We look for the biaxial strain in the (010) plane that gives Zr2SiGeO8 (Pmmm) a density of 5.26 g/cm³, within 0.01 g/cm³, using PET-MAD-S 1.6+D3(BJ) calculations in UPET 0.3.1. Runs can only be set up at the following settings: -1.5, -1, -0.5 and 0 %.

The first run, at -1.5 %, gives 5.40 g/cm³. So far the result is too high, and it is known that stretching a crystal usually lowers its density. The search therefore continues with -0.5 % and obtains 5.31 g/cm³.

A straight line through the last two runs reaches the target at about +0.06 %. The nearest available setting is 0 %, which gives 5.26 g/cm³. With this, the result is within the tolerance and we stop after three runs.